## Finding the biaxial strain in the (11-20) plane that gives ScAl2InN4 (P3m1) a chosen maximum zone-centre phonon frequency without LO shift

At what biaxial strain in the (11-20) plane does the maximum zone-centre phonon frequency without LO shift of ScAl2InN4 (P3m1) come to 790.4 cm⁻¹, within 1.0 cm⁻¹? I answered this with PBE calculations in VASP. The calculations were limited to the settings -2.25, -1.5, -0.75 and 0 %. Any answer therefore refers to one of these values rather than to a point in between.

I started at -1.5 %, which gives 785.0 cm⁻¹.

The value is below the target, but with only one result the direction is unclear, so I tried 0 % next, which gives 770.3 cm⁻¹.

A linear estimate based on the last two runs gives about -2.05 %. The nearest available setting is -2.25 %, and there the result is 790.8 cm⁻¹.

The result is within the tolerance of the target, so the search finished after three runs.